To pin down the biaxial strain in the (001) plane at which NiPtRu2 (P4mm) had a strain normal to the plane of −2.729 %, within 0.300 %, a series of PBE runs was made in GPAW. Only a fixed set of settings was available for the simulations: -2.4, -1.2, +1.2 and +2.4 %.

The first run, at +1.2 %, gave −1.286 %. With the current value too high, the search drew on a basic fact: a crystal that is stretched in a plane usually gets thinner across it. Following it, the next run was made at +2.4 % and gave −2.569 %. The value was within the tolerance of the target, which ended the search after two runs.